Our goal is a defect formation energy of 2.404 eV, within 0.100 eV, among 13 manganese vacancies. We run PBE in VASP on one candidate at a time.

Earlier calculations give the outward shift of the neighbours for each of the candidates, as listed below.

```
candidate   crystal structure                                                               defect  mean outward shift of neighbours (Å)
Mg2Mn2N                P4/mmm                          Mn vacancy (10-fold site), cell of 29 atoms                                   0.0
Mn2CoCuSb2                R3m                           Mn vacancy (4-fold site), cell of 23 atoms                                   0.0
Mg3MnTe4                P-4m2                                         Mn vacancy, cell of 31 atoms                                   0.0
MnCuAs                 P4/nmm                                         Mn vacancy, cell of 23 atoms                                   0.0
MnS                     I-4m2  Mn vacancy, +2% biaxial strain in the (001) plane, cell of 31 atoms                                   0.1
La2MnFeSi2              P-4m2                                         Mn vacancy, cell of 23 atoms                                  -0.2
LiNbMnO4               P4_322                                         Mn vacancy, cell of 27 atoms                                   0.1
MnAlAu2               Heusler                                         Mn vacancy, cell of 31 atoms                                  -0.1
TiMnO3                    R-3                                         Mn vacancy, cell of 39 atoms                                   0.2
CaMn2O4                  C2/c                           Mn vacancy (site 1 of 2), cell of 27 atoms                                   0.4
NbMn2Al               Heusler                                         Mn vacancy, cell of 31 atoms                                  -0.1
MnHgO3       cubic perovskite                                         Mn vacancy, cell of 39 atoms                                   0.1
MnInNi2               Heusler                                         Mn vacancy, cell of 31 atoms                                   0.0
```

Within manganese vacancies, earlier results link the two properties. Crystals with a larger outward shift of the neighbours mostly have a higher defect formation energy, and we pick the next candidate with this in mind.

1. We start with the Mn vacancy in MnInNi2, which gives 1.445 eV.
2. The value is below the target, so we go to a larger outward shift of the neighbours. The Mn vacancy in MnS, with 0.1 Å, gives 2.386 eV.

Its value is close enough to 2.404 eV, which makes it the crystal we wanted. The search took two runs.